## A crystal with the chosen lattice parameter a among crystals of space group Pm-3

Goal: a lattice parameter a of 5.3250 Å, within 0.0200 Å, among 8 crystals of space group Pm-3. The lattice parameter a comes from PBE calculations in SIESTA, one candidate at a time.

Each candidate's mean atomic mass is already available and appears in the table below.

```
candidate  mean atomic mass (u)
AlMo6Si                   78.85
Nb6GaGe                   87.47
Nb6BiSb                  111.02
Ta6SnSb                  165.77
AlMo6Sn                   90.17
AlMo6Ge                   84.41
AlW6Si                   144.76
Cr6AlSi                   45.88
```

The choice is guided by earlier results for crystals of space group Pm-3. In these, crystals with a higher mean atomic mass mostly also have a larger lattice parameter a.

First candidate: AlMo6Si, with a lattice parameter a of 4.9449 Å. That is too low, so the next candidate should have a higher mean atomic mass: AlW6Si, with 144.76 u. It gives 4.9817 Å. Below target. The next choice is Ta6SnSb, with a higher mean atomic mass of 165.77 u, giving 5.3233 Å. That matches the target of 5.3250 Å, and the search stops after three runs.